Picking one of the crystals that contain arsenic by its longitudinal speed of sound

Our question: which of 13 crystals that contain arsenic has a longitudinal speed of sound of 3.31 km/s, within 0.10 km/s? We calculate the longitudinal speed of sound for one candidate at a time, with PET-MAD-S 1.6 in UPET 0.3.1. Each candidate's mean nearest-neighbour distance is known from earlier calculations. The table lists them.

| candidate | structure | mean nearest-neighbour distance (Å) |
|---|---|---|
| Al2GaIn3Sb3As3 | Cm | 2.6111 |
| Al3As2P | Imm2 | 2.4051 |
| Mg3SbAs | P2/c | 2.7081 |
| Ga2In2SbAs3 | Pm | 2.5312 |
| GaIn2Sb2As | P3m1 | 2.6566 |
| CuGeAsTe | R3m | 2.4516 |
| Ga5SbAs3P | Cm | 2.4402 |
| AlGaAsN | Pmm2 | 2.0955 |
| Ba2SnAs2 | Cmc2_1 | 2.9451 |
| Ga2InSbAs2 | Imm2 | 2.5240 |
| BeCuSn2As4 | I-4 | 2.3740 |
| InB3As4 | P-43m | 2.2036 |
| Cs4Ca4SbAs2P | I4mm | 3.2345 |

Here a rule from crystals that contain arsenic helps. As the mean nearest-neighbour distance goes up, the longitudinal speed of sound mostly goes down in these crystals. We choose accordingly.

Candidate one is Ga5SbAs3P, with a result of 4.74 km/s.

Too high, so the next pick has a larger mean nearest-neighbour distance. That is Ba2SnAs2, at 2.9451 Å, and it comes out at 3.32 km/s.

That is our crystal. In total we made two runs.